For BaF2 (fluorite), the biaxial strain in the (110) plane that brings the minimum direct gap to 6.73 eV within 0.01 eV was sought through calculations with PBE in Quantum ESPRESSO 7.5. Calculations can be performed only at the following settings: -3, -2, -1 and 0 %.

A first run was made at −2 % and gave 6.76 eV. The result exceeds the target. Since one run cannot indicate the direction, a further run was made at −1 %, which yielded 6.73 eV. The target of 6.73 eV was thus met within the tolerance, and no further runs were made.